For TiOs (CsCl type), the share of Ti replaced by Zr is adjusted until the calculated lattice parameter a lies within 0.010 Å of 4.412 Å. All runs use PBEsol in VASP. The set of permitted settings is restricted to 0, 33.3, 66.7 and 100 %.

A first calculation at 66.7 % returns 4.507 Å.

This is too high. A single run does not show the direction of change, so a second run is made at 33.3 %, giving 4.417 Å.

The result lies within the tolerance, so the search ends here.